### Crystals of four elements: a search by formation energy

Among 14 crystals of four elements, which one has a formation energy of -1.4160 eV/atom, within 0.1000 eV/atom? I find out with LDA calculations in Quantum ESPRESSO 7.5, one crystal at a time.

Below is the mean atomic mass of all candidates, known before the search.

```
candidate,structure,mean atomic mass (u)
VAuC2O6,R-3,36.8
AlInSbAs,P3m1,84.6
TaMoTeS3,P3m1,83.4
Zn3Cd2Se2S3,R3m,67.5
HfSi4GeN8,Pm,34.0
YCuS2O8,Amm2,28.7
Sc2GaInO6,R3,37.0
Al2In2PN3,Pmm2,44.6
CdNi4HgO8,F-43m,48.3
Ba2LaFe3O9,P-3m1,48.3
Al2GaSbAs2,P3m1,65.9
TaAlWMo,F-43m,121.9
AgIrRuMo,P3m1,124.3
TaCrWC,P-3m1,107.2
```

Earlier results for crystals of four elements show that those with a higher mean atomic mass mostly have a higher formation energy. I use this to choose the next candidate. My first calculation is for TaAlWMo, which gives 0.0782 eV/atom. The result is above the target. I therefore choose Al2GaSbAs2, with a lower mean atomic mass of 65.9 u, and get -0.2744 eV/atom. This is too high, so I take a crystal with a lower mean atomic mass next: YCuS2O8, whose mean atomic mass is 28.7 u. It gives -2.0488 eV/atom. By a straight line through the two latest results, the target should lie at a mean atomic mass near 42.0 u. The remaining crystal closest to this is Al2In2PN3 (44.6 u). Its result is -0.6341 eV/atom. I draw a straight line through the last two points and read off a mean atomic mass of about 35.8 u. Among those left, VAuC2O6 (36.8 u) is nearest, and I get -1.4369 eV/atom. This is the crystal I was after, which ends the search.